Finding a suitable ionisation energy among films that contain barium

The task was to find which of 11 films that contain barium had an ionisation energy of 2.670 eV, within 0.100 eV. The ionisation energy was calculated with PBE in GPAW 26.7.0 for one candidate at a time. Earlier calculations had given the band gap for each candidate, as shown in the following table.

```
candidate	crystal structure	film	band gap (eV)
BaS2(100)	Cmmm	4.3 Å	1.73
BaSrZr2O6(100)	I-42m	5.9 Å	3.55
BaSrTe2(001)	–	13 Å, Ba at the surface	1.61
BaSeS(010)	Cc	4.9 Å	1.67
BaSe(001)	rock salt	6.7 Å	2.15
Ba6SiGeI4(010)	Fdd2	10.7 Å	0.40
BaWO4(001)	I4_1/a	6.5 Å	4.56
BaTe(110)	rock salt	12.5 Å	1.25
BaCd2BiSb(11-20)	P3m1	4.9 Å	1.09
BaSrO2(110)	P4/mmm	5.4 Å	1.64
Ba2SO(11-20)	P3m1	4.6 Å	2.12
```

For films that contain barium, earlier results had shown that a larger band gap mostly went with a higher ionisation energy. The next candidate was chosen with this in mind.

The search began with BaTe(110). Its ionisation energy came out as 3.856 eV. To bring the value down, a candidate with a smaller band gap was needed. The choice was Ba6SiGeI4(010), at 0.40 eV, and its result was 2.629 eV. This crystal was therefore the one sought, found after two runs.